### Searching among crystals of three elements for a chosen density

The task is to find which of 14 crystals of three elements has a density of 10.451 g/cm³, give or take 0.400 g/cm³. Each candidate is calculated in turn with PBEsol, using GPAW.

To guide the choice, the table below gives the mean atomic mass of each candidate, which is known in advance.

| candidate | structure | mean atomic mass (u) |
|---|---|---|
| Rb2TiCl6 | Fm-3m | 47.9 |
| TaCuTe3 | Amm2 | 125.5 |
| CaSiO3 | cubic perovskite | 23.2 |
| Cs3ZnBr5 | I4/mcm | 96.0 |
| YScO3 | Cm | 36.4 |
| GaNi3Hg2 | P4/mmm | 107.8 |
| YMnSi | P4/nmm | 57.3 |
| Co2NiCu | P-6m2 | 60.0 |
| AlCo2Cu2 | Imm2 | 54.4 |
| Cd2BiCl | R3m | 117.3 |
| NiCu2Pt | C2/m | 95.2 |
| Li6CdBr8 | Fm-3m | 52.9 |
| WMo4C5 | Amm2 | 62.8 |
| WSi3O8 | C2 | 33.0 |

In earlier results for crystals of three elements, the mean atomic mass and the density have mostly risen together, so that a higher mean atomic mass meant a higher density. The search follows this trend. For CaSiO3, tried first, the density is 4.186 g/cm³. This is too low, so the next candidate should have a higher mean atomic mass: NiCu2Pt, with 95.2 u. It gives 12.992 g/cm³. A straight line through the last two results puts the target at a mean atomic mass of about 74.4 u. Of the candidates left, WMo4C5 comes nearest (62.8 u), and it gives 10.249 g/cm³. The target of 10.451 g/cm³ has now been reached closely enough, and this crystal ends the search after three runs.